**Volume per atom of Al3InP4 (R3m) as a function of biaxial strain in the (10-10) plane**

The question addressed here is which biaxial strain in the (10-10) plane gives Al3InP4 (R3m) a volume per atom of 21.705 Å³, with a tolerance of 0.030 Å³. The answer is obtained from WC calculations in SIESTA 5.4.2. Runs can be carried out at -0.75, 0, +0.75 and +1.5 % only.

A first calculation is carried out at 0 %. It gives 21.903 Å³.

With the value too high, the relation that stretching a crystal usually gives it more volume determines the side on which to continue. The run at -0.75 % returns 21.695 Å³.

As this lies within the tolerance, the search terminates here.

The setting at which the value would equal 21.705 Å³ exactly is, by interpolation, about -0.714 %.